### The volume per atom of crystals of space group P6/mmm: a search for a given value

Which of 10 crystals of space group P6/mmm has a volume per atom of 17.2 Å³, within 1.0 Å³, is examined here with PBE in VASP, the volume per atom being calculated for one candidate at a time.

The mean atomic mass is already known for each candidate and is listed in the following table.

```json
[
  {"candidate": "IrB6", "mean atomic mass (u)": 36.73},
  {"candidate": "MoH8", "mean atomic mass (u)": 11.56},
  {"candidate": "TiTa2Si3", "mean atomic mass (u)": 82.34},
  {"candidate": "NaMg2Si2", "mean atomic mass (u)": 25.55},
  {"candidate": "InSbTe3", "mean atomic mass (u)": 123.88},
  {"candidate": "Ru2Pb", "mean atomic mass (u)": 136.45},
  {"candidate": "NbMo3Te2", "mean atomic mass (u)": 105.99},
  {"candidate": "GaMo2", "mean atomic mass (u)": 87.21},
  {"candidate": "Sc3Hf2N", "mean atomic mass (u)": 84.31},
  {"candidate": "Ca2PbSe3", "mean atomic mass (u)": 87.38}
]
```

For crystals of space group P6/mmm, it is known from earlier results that the volume per atom is mostly larger where the mean atomic mass is higher. This relation served as a guide in the search.

The search is begun with MoH8, giving 6.0 Å³. This result is too low, so a crystal with a higher mean atomic mass is taken next: IrB6, with a mean atomic mass of 36.73 u. It gives 8.8 Å³. Linear estimation based on the previous two results points to a mean atomic mass of about 112.24 u. Accordingly, NbMo3Te2, with 105.99 u, is calculated next, giving 19.6 Å³. A linear estimate from the two most recent results suggests a mean atomic mass of roughly 90.60 u. The closest candidate left is Ca2PbSe3, at 87.38 u, which yields 30.7 Å³. The rule of thumb is not borne out by Ca2PbSe3, whose result lies further from the target. Factors other than the mean atomic mass are evidently involved, and further candidates are calculated. To lower the result, a crystal with a lower mean atomic mass is selected: TiTa2Si3 (82.34 u). Its calculation yields 16.6 Å³. This crystal is therefore the one that was sought, and the search was concluded after five runs.